The aim of this series is to determine at which share of Cl replaced by H the longitudinal speed of sound of LiCl (rock salt) reaches 10.76 km/s, within 0.30 km/s. Calculations with PBE in Quantum ESPRESSO 7.5 are used to answer this. The available settings are limited to 0, 25, 75 and 100 %, and calculations at intermediate values are not possible.

The initial run was made at 0 % and produced 5.35 km/s. The starting setting was the most extreme one available. Its value fell short of the target. Settings on the far side do not exist, so the search moved the other way. With 25 %, the value is 5.82 km/s.

The direction of the last step was correct, but its size was not sufficient. Proceeding further to 75 % gave 7.72 km/s. The last step went in the right direction but not far enough, so the next run was made further on, at 100 %. It gave 10.65 km/s. The result is within the tolerance, so no further runs are required.